## Zn3HgS4 (P3m1): maximum zone-centre phonon frequency without LO shift against biaxial strain in the (0001) plane

Which biaxial strain in the (0001) plane gives Zn3HgS4 (P3m1) a maximum zone-centre phonon frequency without LO shift of 342.55 cm⁻¹, to within 0.80 cm⁻¹? Calculations with PBEsol in VASP are used to find out. Consider only -2, -1, 0, +1 and +2 %, since runs at any other setting are not possible here.

The first run, at +2 %, gives 330.46 cm⁻¹. At the outermost setting the value is too low. The remaining candidates all lie on one side, and the next is +1 %. This run gives 333.98 cm⁻¹. A linear estimate based on the last two runs gives about -1.4 %. At -1 %, the nearest available setting, the result is 342.36 cm⁻¹. The value is accepted. In total, three runs were made.